# Screening crystals that contain arsenic for a target bulk modulus

We look for a crystal among 11 crystals that contain arsenic whose bulk modulus is 58.6 GPa, to within 2.0 GPa. Each candidate is calculated in turn with PBEsol, using VASP 6.6.1.

For each candidate, the volume per atom is already known from previous calculations. The values are:

| candidate | structure | volume per atom (Å³) |
|---|---|---|
| BaCuAs | P-6m2 | 24.1 |
| Al2Ga2Sb3As | Fmm2 | 27.3 |
| LiCdAs | half-Heusler | 20.3 |
| PdAs2 | Pa-3 | 17.9 |
| GaInBAs3 | Imm2 | 21.0 |
| Al3BAs4 | P-43m | 20.4 |
| K4CdAsP | R3m | 36.3 |
| ScAlAs2 | P4/mmm | 19.3 |
| Al2InAs3 | P3m1 | 24.6 |
| Al4SbAs3 | I-42m | 24.4 |
| Mg4AsBr5 | P-62m | 28.7 |

In earlier results for crystals that contain arsenic, crystals with a larger volume per atom were mostly found to have a lower bulk modulus. This is taken into account when selecting the next candidate.

1. The first candidate is Al2InAs3, and its bulk modulus comes out as 66.0 GPa.
2. This is too high, so a crystal with a larger volume per atom is next: Al2Ga2Sb3As, whose volume per atom is 27.3 Å³. It gives 56.9 GPa.

Al2Ga2Sb3As meets the target with 56.9 GPa.